Target density for B6PN5 (R3): search over the biaxial strain in the (0001) plane

Sought is the biaxial strain in the (0001) plane at which B6PN5 (R3) has a density of 3.535 g/cm³ (within 0.010 g/cm³). Calculations with PBEsol in VASP are used for this. Runs may be carried out at -3.6, -2.4, -1.2 and 0 %, and at no other settings.

First, 0 % is tried. This gives 3.376 g/cm³. Because stretching a crystal usually lowers its density, a value that is too low indicates on which side the next setting should lie. The setting −2.4 % was taken and yielded 3.529 g/cm³. This result is accepted, as it falls within the tolerance of the target. The search required two runs.